Calculations with optB86b-vdW in VASP 6.6.1 are used to find the biaxial strain in the (0001) plane at which the minimum direct gap of LiScS2 (P3m1) equals 1.51 eV to within 0.01 eV. All structures were first relaxed with PBE+D3(BJ) and then used as input. The available settings are limited to 0, +0.5, +1 and +1.5 %, and no runs are possible in between.

A first run at 0 % gives a value of 1.45 eV. With +1 %, the next run gives 1.59 eV. This follows from the first run, which used the outermost setting and returned a value that was too low, so only one side of the range was left to search.

A straight line through the two latest points meets the target near +0.43 %, so +0.5 % is chosen. Result: 1.52 eV. That meets the target of 1.51 eV within the set tolerance, so no further runs are needed.